The task is to find, among 12 scandium-doped crystals, a crystal whose maximum gap near the Fermi level is 3.9 eV within 0.2 eV. The calculations use r2SCAN in the unnamed plane-wave code. They are done one candidate at a time.

Earlier calculations give the distance to the site's neighbours of each candidate. The table lists these values.

\begin{tabular}{lrrr}
\hline
candidate & crystal structure & defect & mean distance to neighbours (Å) \\
\hline
CaClF & P6\_3/mmc & Sc-doped, cell of 24 atoms & 2.1248 \\
AlN & zinc blende & Sc-doped, cell of 54 atoms & 2.0362 \\
ZrHf2TiO8 & I-4 & Sc-doped, cell of 24 atoms & 2.2340 \\
HfGeO4 & I4\_1/a & Sc-doped, cell of 24 atoms & 2.2232 \\
Ti4Co4SbAs3 & P-43m & Sc-doped, cell of 24 atoms & 2.5439 \\
PbS & rock salt & Sc-doped, cell of 54 atoms & 2.6739 \\
Cu2ZnSnSe4 & I-4 & Sc-doped, cell of 40 atoms & 2.5750 \\
Zr3HfO8 & Pmm2 & Sc-doped, cell of 24 atoms & 2.0911 \\
MgGa2GeN4 & I-4 & Sc-doped, cell of 40 atoms & 2.0535 \\
GaSb & zinc blende & Sc-doped, cell of 32 atoms & 2.8135 \\
TiO2 & I4\_1/amd & Sc-doped, cell of 30 atoms & 2.0667 \\
SrHfO3 & Pnma & Sc-doped, cell of 40 atoms & 2.0991 \\
\hline
\end{tabular}

We know something from earlier results. In scandium-doped crystals, the maximum gap near the Fermi level is mostly smaller when the distance to the site's neighbours is larger. The search uses this.

The search begins with Sc-doped HfGeO4, which gives 4.9 eV. The last result is too high. So the next candidate has a larger distance to the site's neighbours: Sc-doped ZrHf2TiO8, at 2.2340 Å. It gives 3.8 eV. This crystal is the one sought. The search took two runs.